Target: volume per atom of RbTiCuN2 (P-4m2) equal to 22.18 Å³ (tolerance 0.40 Å³). Varied: share of N replaced by P. Method: PBEsol, Quantum ESPRESSO 7.5. Runs exist for 0, 25, 50, 75 and 100 % only. Other settings are not covered.

The search starts at 100 %, which gives 24.50 Å³. 50 % is run second. The first run used an extreme setting and gave too high a value, which leaves only settings on one side. The value for 50 % is 19.94 Å³. The last two runs, joined by a straight line, give an estimate of 75 %. At 75 %, the nearest setting available, the result is 22.19 Å³. The result matches 22.18 Å³ within the tolerance. The search ends after three runs.